In this example we search for a value of the biaxial strain in the (0001) plane. At that value, the band gap of Hf3Si3N8 (R3) should be 2.677 eV, give or take 0.002 eV. We use AM05 in VASP for every run. The structures used here were not relaxed with the same method. They were relaxed beforehand with PBEsol. Only the following settings can be chosen for a run: 0, +1.5, +3 and +4.5 %.

We begin at 0 %. The first run gives 2.731 eV. The first run sat at one end of the range of settings, and its result came out too high. That leaves settings on one side only. The next run, at +3 %, gives 2.670 eV. One result is above the target and one is below. They come from 0 % and +3 %. So we run at +1.5 %, between them, and obtain 2.681 eV. Between +1.5 % and +3 % there are no more settings to try. The target of 2.677 eV sits between their two results. Both results fall outside the tolerance. We report +1.5 % as the closest, with 2.681 eV. A straight line through both results meets the target near +2.0 %.